A crystal with the wanted effective hole mass among crystals of space group R3m that contain tin

We go through 9 crystals of space group R3m that contain tin one at a time, computing the effective hole mass with PBEsol in VASP, until one lands within 0.090 mₑ of 0.655 mₑ.

Below, the table gives each candidate with its minimum direct gap from earlier calculations.

<table>
<tr><th>candidate</th><th>minimum direct gap (eV)</th></tr>
<tr><td>CaSn2PbO6</td><td>1.31</td></tr>
<tr><td>Sn2AsP</td><td>0.94</td></tr>
<tr><td>ZrSi3GeSnN8</td><td>1.00</td></tr>
<tr><td>SiGeSn2O8</td><td>2.37</td></tr>
<tr><td>HfSnO3</td><td>2.62</td></tr>
<tr><td>Zr2NiPtSn2</td><td>1.05</td></tr>
<tr><td>CaSnNCl</td><td>1.85</td></tr>
<tr><td>WSiSn2O8</td><td>2.06</td></tr>
<tr><td>GeSnCO</td><td>1.56</td></tr>
</table>

Within crystals of space group R3m that contain tin, earlier results show that a larger minimum direct gap mostly means a larger effective hole mass. The search relies on this rule for these crystals only. CaSn2PbO6 goes first, with an effective hole mass of 1.298 mₑ. That is too high, so we move to a crystal with a smaller minimum direct gap: Sn2AsP, at 0.94 eV. It gives 0.391 mₑ. A straight line through the last two results puts the target at a minimum direct gap of about 1.05 eV. Of the candidates left, Zr2NiPtSn2 comes nearest (1.05 eV) and gives 0.593 mₑ. The result meets the target of 0.655 mₑ, so this crystal is the answer.